Finding the thickness of a film with (11-20) faces that gives MgZnSeS (P3m1) a wanted band gap

Question: what thickness of a film with (11-20) faces gives MgZnSeS (P3m1) a band gap of 2.357 eV, within 0.050 eV? Runs at several settings with PBE in VASP answer it. The calculations are limited to 4, 8.1, 12.1 and 16.1 Å, and no other settings are possible.

We start at 4 Å and obtain 3.103 eV. Next run: 12.1 Å, which gives 2.345 eV. It was chosen because the first run used a setting at one end of the range and gave too high a value, so all remaining candidates lie on one side. The result falls within the tolerance. No further runs are needed.